## Adjusting pressure to obtain a given lattice parameter a for Nb4P3C (Pmmm)

The aim is to find, by calculation with PET-MAD-S 1.6 in UPET 0.3.1, the pressure for which the lattice parameter a of Nb4P3C (Pmmm) equals 3.348 Å within 0.006 Å. Calculations are available at 0, 5, 10, 15 and 20 GPa and at no other settings.

At 0 GPa, the starting point, the result is 3.382 Å. With the current result too high, the next step follows from the fact that pressure usually shortens the lattice parameters. That step is 5 GPa, and its value is 3.346 Å. That is close enough to the target of 3.348 Å, so no further run is needed. By interpolation between the runs, a value of exactly 3.348 Å lies at about 4.72 GPa.